For BP (zinc blende), the biaxial strain in the (001) plane giving a strain normal to the plane of 0.60 %, within 0.10 %, is located through LDA calculations in CP2K 2026.2. Calculations can be set up at -3, -1.5, +1.5 and +3 % and at no other settings.

At +1.5 %, the result is −0.66 %. The value is too low. Since a crystal that is stretched in a plane usually gets thinner across it, the next run uses −1.5 %, which gives 0.66 %. The result lies within the tolerance, and no further runs are needed.